# Target electron affinity for Bi4Sb2Te9 (single layer): search over the share of Te replaced by S

This section finds the share of Te replaced by S that gives Bi4Sb2Te9 (single layer) an electron affinity of 4.312 eV. The tolerance is 0.040 eV. PBEsol calculations in SIESTA 5.4.2 are used. Calculations can be done at 0, 22.2, 66.7, 88.9 and 100 % only.

We start at 88.9 %. The result is 5.121 eV.

The value is too high, and the direction is not yet known. A run at 66.7 % gives 4.816 eV.

A linear estimate from the last two runs puts the target near 30 %. We run at 22.2 %, the closest setting, and get 4.533 eV.

The step helped but was not enough. A run further on, at 0 %, gives 4.333 eV.

That is close enough to 4.312 eV. No further runs are needed.